Which of the films with (110) faces has the wanted electron affinity

The goal is to find which of 9 films with (110) faces has an electron affinity of 4.066 eV, within 0.100 eV. The electron affinity is calculated with HSE06@PBE in GPAW, one candidate at a time. A relaxation with PBEsol was done first. The calculations here use the resulting structures.

We begin with known values. The following table gives the band gap of each candidate from earlier calculations.

| candidate | crystal structure | film | band gap (eV) |
|---|---|---|---|
| Ba3Sr2S5(110) | – | 11 Å, Sr at the surface | 2.655 |
| LiZnN(110) | half-Heusler | 10.3 Å | 1.687 |
| CdSe(110) | zinc blende | 12.9 Å | 1.914 |
| In5Sb3As2(110) | – | 12 Å, As at the surface | 0.873 |
| Rb2Na3I5(110) | – | 11 Å, Rb at the surface | 4.010 |
| KF(110) | rock salt | 20.6 Å | 6.681 |
| ZrO2(110) | I4_1/amd | 5.7 Å | 5.798 |
| C(110) | diamond | 6.3 Å, H-capped | 3.023 |
| NaLaS2(110) | I4_1/amd | 8.1 Å | 3.620 |

Among films with (110) faces, a larger band gap mostly goes with a smaller electron affinity. This is known from earlier results. It helps us choose the next candidate. The first crystal to be calculated is Ba3Sr2S5(110). It gives 2.152 eV. Since the value is too low, the search moves to a smaller band gap. The next candidate is In5Sb3As2(110), with 0.873 eV. It gives 4.014 eV. This crystal meets the target. No further candidates need to be checked.